Dependence of the mean nearest-neighbour distance of SiSn (R3m) on strain along [11-20] under uniaxial stress

The question is which strain along [11-20] under uniaxial stress brings the mean nearest-neighbour distance of SiSn (R3m) to 2.572 Å, within 0.001 Å. It is answered by LAK calculations carried out with VASP. Runs are available at -2.25, -1.5, -0.75 and 0 % and at no intermediate or further settings.

At −1.5 %, the first calculation gives 2.563 Å. Because stretching a crystal usually moves its atoms apart, a value that is too low indicates which side to search. The next setting was 0 %, and the result was 2.572 Å. This meets the target within the tolerance. The search stops here, with two runs made in total.